The question here is at which biaxial strain in the (001) plane the volume per atom of Mg2TiSn3O10 (Cm) reaches 12.74 Å³, within 0.02 Å³. We answer it with LDA calculations in VASP. Keep in mind that runs are possible only at 0, +0.75, +1.5 and +2.25 %, and at no other setting.

We begin at +1.5 %, which gives 12.60 Å³. The value so far is too low. We know that stretching a crystal usually gives it more volume, so the next setting should be on the side this points to. That is +2.25 %, and it gives 12.73 Å³. That falls within the tolerance, so we are done.